Finding the pressure that gives PdPtGe2 (Pmn2_1) a chosen volume per atom

The goal is the pressure at which PdPtGe2 (Pmn2_1) has a volume per atom of 15.952 Å³, to within 0.040 Å³. Each run uses PET-OMat-S in UPET. Calculations can be done for 0, 2.5, 5 and 7.5 GPa and for no other setting.

Start at 2.5 GPa. This gives 16.467 Å³. So far the result is too high. We know that pressure lowers the volume per atom. That points to 5 GPa, which gives 16.196 Å³. A linear estimate from the last two points gives about 7.3 GPa. We run the closest available setting, 7.5 GPa, and get 15.946 Å³. That is within the tolerance, so no further run is needed. Total: three runs.